This example shows how to search 11 sulfur-doped crystals for a change in volume per atom of -1.39 %, to within 0.20 %, by calculating the change in volume per atom of one candidate at a time with PBEsol in the unnamed code. From earlier calculations we already know the distance to the site's neighbours of each candidate:

| candidate | crystal structure | defect | mean distance to neighbours (Å) |
|---|---|---|---|
| ZrTe | WC type | S-doped, cell of 36 atoms | 2.7515 |
| HfTi7N4 | Amm2 | S-doped, cell of 24 atoms | 2.2570 |
| Ga4Sb3As | P-43m | S-doped, cell of 32 atoms | 2.5170 |
| Ti5Se4 | I4/m | S-doped, cell of 27 atoms | 2.4877 |
| SiGe | P2_1/m | S-doped, +2% biaxial strain in the (001) plane, cell of 32 atoms | 2.5277 |
| Ni2SiO4 | spinel | S-doped, cell of 28 atoms | 2.1008 |
| ScInN2 | C2/m | S-doped, cell of 32 atoms | 2.4910 |
| Sc2InN3 | P-3m1 | S-doped, cell of 24 atoms | 2.4183 |
| ZrSiO4 | I4_1/a | S-doped, cell of 24 atoms | 2.1616 |
| Sc5InN6 | C2/m | S-doped, cell of 24 atoms | 2.4295 |
| Hf5C2N3 | R-3m | S-doped, cell of 30 atoms | 2.4723 |

A helpful pattern from earlier results on sulfur-doped crystals is that a larger distance to the site's neighbours usually comes with a smaller change in volume per atom. We follow it when choosing. The search starts with S-doped Sc2InN3, for which we obtain 4.13 %. That is too high, so we pick a crystal with a larger distance to the site's neighbours: S-doped ZrTe, whose distance to the site's neighbours is 2.7515 Å. It gives -1.35 %. That falls within the tolerance, so the search among the crystals is complete.